The question is which of 13 crystals that contain silver has a band gap of 4.604 eV, to within 0.080 eV. The band gap is calculated for one candidate at a time with r2SCAN0 in VASP. The crystal structures had been relaxed beforehand with r2SCAN. The mean atomic mass of every candidate is already known and is listed below.

```
candidate      structure  mean atomic mass (u)
Na3AgGe2S6            P1                  42.9
AgGaS2             I-42d                  60.4
Ca2AgAu3Si2S8         P2                  68.2
Ga2CuAgTe3Se          Pc                  96.6
CaAgAuSiS4            C2                  62.7
Ga2CuAgSe4           I-4                  78.3
CaAg2SiS4           I222                  51.5
NaAg3Ge2S6            P1                  57.0
Ga2CuAgTe3Se          P1                  96.6
Ca2Ag3AuSi2S8         P2                  57.1
NaAgGeS3            P2_1                  49.9
CuAgC4N6            Amm2                  25.3
CdAg2SnSe4         I-42m                  95.3
```

For crystals that contain silver, earlier data show a smaller band gap mostly accompanying a higher mean atomic mass. That trend informs which candidate comes next.

First up is Na3AgGe2S6, which gives 3.629 eV. That is too low, so a crystal with a lower mean atomic mass is next: CuAgC4N6, whose mean atomic mass is 25.3 u. It gives 4.632 eV. This crystal meets the target of 4.604 eV, so no further candidates need checking.